The aim is to identify, among 16 films that contain sulfur, a crystal whose electron affinity is 2.94 eV to within 0.10 eV. Candidates are calculated one after another with LAK using VASP 6.6.1. The geometries used here were obtained from an earlier relaxation with r2SCAN.

Earlier calculations give the following values of band gap for the candidates.

```
candidate       crystal structure    film  band gap (eV)
ZnHgSeS(11-20)               P3m1   8.1 Å            1.9
Cd2TeS(11-20)                 R3m   8.7 Å            1.9
PbSbS2Br(100)                C2/m  20.5 Å            1.1
RbYS2(11-20)                 R-3m   6.1 Å            2.2
CdS(11-20)               wurtzite   8.3 Å            2.5
PbSO3(010)                 P2_1/m  10.8 Å            3.5
Zn2BeTeS2(010)               Imm2   7.8 Å            2.1
MgCdS2(11-20)                R-3m  15.2 Å            1.5
CdHgSeS(11-20)               P3m1   8.5 Å            1.7
Na2S(111)            antifluorite   7.5 Å            2.9
SnSeS(110)                   Imma  10.6 Å            1.0
Na3SbS4(001)                I-43m  17.8 Å            2.8
HgPbS2(11-20)                 R3m   4.1 Å            2.3
KBiS2(11-20)                 R-3m   6.1 Å            1.0
Pb2TeS(11-20)                R-3m   8.9 Å            1.5
Li2S(11-20)              P6_3/mmc   5.8 Å            3.4
```

Among films that contain sulfur, a larger band gap has mostly gone with a smaller electron affinity in earlier results, and the search uses this as a guide.

The first calculation, for RbYS2(11-20), yields 2.13 eV.

Since the result is below target, Pb2TeS(11-20) is chosen for its smaller band gap of 1.5 eV. It gives 3.30 eV.

A straight line through the last two results puts the target at a band gap of about 1.7 eV. Of the remaining candidates, CdHgSeS(11-20) comes nearest (1.7 eV) and gives 4.36 eV.

Contrary to the tendency assumed, CdHgSeS(11-20) gives a result further from the target. Other factors besides the band gap evidently play a part. As the result exceeds the target, the next candidate should have a larger band gap. Zn2BeTeS2(010), with 2.1 eV, yields 2.92 eV.

This value lies within the tolerance, which identifies the crystal sought. The search stops after four runs.